Goal: the pressure where Al2AsP (Cm)'s lattice parameter c comes to 6.775 Å, within 0.008 Å. Calculations are done with PBEsol in GPAW 26.7.0. We can run the calculation at 0, 1.5, 3 and 6 GPa only.

The calculation at 0 GPa comes first. It gives 6.830 Å. So far the value is too high. Since pressure usually shortens the lattice parameters, we move to 1.5 GPa. The result is 6.789 Å. The last step went the right way, but not far enough. The next run is at 3 GPa, further on. It gives 6.750 Å. The results for 1.5 GPa and 3 GPa bracket 6.775 Å. Both miss the tolerance. We report 1.5 GPa as the closest, with 6.789 Å. A straight line through the two results gives about 2.0 GPa for the target.